Using PBEsol in SIESTA, the share of As replaced by P was adjusted from run to run to bring the lattice parameter c of PdAs2 (C2/c) to 5.88 Å, within 0.02 Å. The available settings are limited to 0, 25, 50, 75 and 100 %.

At 50 %, the starting point, the result is 6.07 Å. The value is above the target. With only one point the direction is unclear, so 75 % is tried next, giving 5.97 Å. On a straight-line estimate the target falls at about 97 %, so the next run is at the nearest setting, 100 %. It gives 5.88 Å. The value is accepted, being within the tolerance, and the search ends.